### Setting the strain along [100] under uniaxial stress to get the target volume per atom for BaHfGe2Cl (Cc)

My goal was a volume per atom of 26.868 Å³ for BaHfGe2Cl (Cc), within 0.040 Å³, by adjusting the strain along [100] under uniaxial stress. I did the calculations in GPAW at the r2SCAN level. Of all the settings, only -2.4, -1.2, 0, +1.2 and +2.4 % are open to me for runs.

I began with −1.2 %, which gave 26.521 Å³. The last result was too low, and since stretching a crystal usually gives it more volume, +1.2 % was the sensible next setting. That run gave 26.881 Å³. This meets the target of 26.868 Å³ within the tolerance, and I ended the search after two runs.